Here we search for the biaxial strain in the (100) plane that gives Zn2CdHgS4 (Cm) a density of 5.375 g/cm³, within 0.010 g/cm³, using PET-MAD-S 1.6 in UPET 0.3.1. Keep in mind that runs can be done at -3, -2, -1 and 0 % and nowhere in between.

The first run, at 0 %, gives 5.272 g/cm³. So far the result is too low. We know that stretching a crystal usually lowers its density, so we move to -2 % and get 5.407 g/cm³.

The results at -2 % and 0 % bracket the target. A run at -1 %, between the two, gives 5.337 g/cm³. No setting hits the target. The neighbours -2 % and -1 % give results on either side of 5.375 g/cm³, but neither is within the tolerance. The closer one is -2 %, with 5.407 g/cm³. A straight line between the two reaches 5.375 g/cm³ at about -1.5 %.